## Finding the biaxial strain in the (001) plane at which Al2InN3 (I-4m2) reaches a set mean nearest-neighbour distance

Problem: at which biaxial strain in the (001) plane does the mean nearest-neighbour distance of Al2InN3 (I-4m2) reach 1.947 Å, within 0.001 Å? Calculations with optB88-vdW in VASP answer this. Results can be obtained for -4.5, -3, -1.5 and 0 %, and for no other settings.

Run one is made at 0 % and gives 1.956 Å. The value so far is too high. Since stretching a crystal usually moves its atoms apart, the next setting is -3 %, which gives 1.938 Å.

The straight line through the last two points meets the target near -1.5 %. Next, then, is -1.5 %, with 1.947 Å. Since this lies within the tolerance of the target value, no further runs are needed.